### Identifying, among point defects in crystals that contain calcium, a crystal with the required defect formation energy

To identify, among 11 point defects in crystals that contain calcium, a crystal with a defect formation energy of 2.2 eV to within 0.3 eV, PET-OMat-S+D3(BJ) calculations in UPET 0.3.1 are carried out for one candidate after another.

The outward shift of the neighbours of every candidate is already known from previous calculations. The values are as follows.

| candidate | crystal structure | defect | mean outward shift of neighbours (Å) |
|---|---|---|---|
| CaS | R-3m | Ca vacancy, +1.2% biaxial strain in the (111) plane, cell of 31 atoms | 0.078 |
| Ca4ZrHf3S12 | Pm | S vacancy (site 10 of 12), cell of 39 atoms | 0.442 |
| CaC2 | I4/mmm | Ca vacancy, cell of 47 atoms | 0.130 |
| Ca2Mg4Bi3As | P3m1 | Bi vacancy (site 3 of 3), cell of 29 atoms | -0.108 |
| ThCa2HfBr12 | Pmm2 | Br vacancy (site 8 of 8), cell of 31 atoms | -0.018 |
| CaHfO2F2 | R3m | Hf vacancy, cell of 23 atoms | 0.147 |
| Ca2Ge | I4/mmm | Ca vacancy, +1.5% biaxial strain in the (001) plane, cell of 23 atoms | 0.108 |
| CsCaH3 | cubic perovskite | H vacancy, cell of 39 atoms | 0.120 |
| CaZnF4 | I4_1/a | Zn vacancy, cell of 23 atoms | 0.462 |
| SrCa3Hg2Sn2 | P-4m2 | Sr-on-Ca antisite (site 2 of 3), cell of 32 atoms | 0.037 |
| CaMg2I6 | – | Mg vacancy, sheet, cell of 26 atoms | -0.098 |

In earlier results for point defects in crystals that contain calcium, the outward shifts of the neighbours and defect formation energies have mostly risen together, a larger outward shift of the neighbours usually meaning a higher defect formation energy. The selection follows this pattern.

For the Br vacancy in ThCa2HfBr12, the first crystal calculated, the defect formation energy is 2.8 eV. To lower the result, a candidate with a smaller outward shift of the neighbours is needed, and the Mg vacancy in CaMg2I6 (-0.098 Å) is calculated next, giving 4.6 eV. That the Mg vacancy in CaMg2I6 moves the result away from the target indicates that the outward shift of the neighbours is only a partial guide. The search is continued. Being too high, the result points towards a smaller outward shift of the neighbours. The choice falls on the Bi vacancy in Ca2Mg4Bi3As (-0.108 Å), which gives 2.4 eV. This is the crystal that was looked for, and no further candidates need be examined.